Finding the biaxial strain in the (0001) plane that gives Si3Ge5 (P3m1) a target volume per atom

This page tracks a search for the biaxial strain in the (0001) plane that brings the volume per atom of Si3Ge5 (P3m1) to 22.6 Å³ within 0.1 Å³, with each run done in VASP at the AM05 level. The calculations can only be carried out at 0, +1, +2 and +3 %, so the answer has to come from among these settings.

The search begins at 0 %, where the value is 21.9 Å³. Our current value is too low. Physics points the way here: stretching a crystal usually gives it more volume. Following that, we moved to +2 % and obtained 22.6 Å³. This meets the tolerance, and the search is finished.